Calculations with PBE, run in VASP, are used to find the biaxial strain in the (100) plane that brings the density of Al3FeCo4 (P4/mmm) to 6.471 g/cm³, allowing 0.010 g/cm³ either way. Only certain settings are open to the calculations here, namely 0, +1, +2 and +3 %.

The opening run is made at 0 % and returns 6.672 g/cm³. At this point the value is too high. It is well established that stretching a crystal usually lowers its density, so +1 % is the sensible next step. It gives 6.611 g/cm³. The linear estimate from the two latest runs is about +3.3 %. Running at +3 %, the nearest possible setting, gives 6.466 g/cm³. This falls within the tolerance of the target, and the search ends after three runs.